Here the search runs over 11 crystals of four elements: the aim is an effective hole mass of 0.39 mₑ, within 0.08 mₑ, and each candidate is calculated on its own with PBE in Quantum ESPRESSO 7.5.

Previous calculations supply the band gap of all the candidates, gathered in the table below.

| candidate | structure | band gap (eV) |
|---|---|---|
| YSc4AlN6 | C2 | 0.3 |
| LiMnPO4 | Pnma | 2.2 |
| Mg2BeCd2Te5 | R3m | 1.3 |
| Ga2Tl2Te3Se | Fmm2 | 0.5 |
| LiSiBO4 | I-4 | 6.5 |
| BaZrAl2O6 | P4/mmm | 1.7 |
| ZrSi2GeO8 | P2/m | 1.5 |
| NaLaZr2O6 | I-42m | 3.7 |
| Li2TiMoO6 | R3 | 2.7 |
| Hf2SiSnO8 | Cmm2 | 2.8 |
| SrYGaO4 | I4mm | 3.8 |

Earlier results for crystals of four elements show that those with a larger band gap mostly have a larger effective hole mass as well, which helps to guide the choice.

Beginning with SrYGaO4, we obtain an effective hole mass of 1.59 mₑ. Too high, so we turn to a smaller band gap, choosing Mg2BeCd2Te5 (1.3 eV), which gives 0.32 mₑ. That settles it: this is the crystal that meets the target of 0.39 mₑ.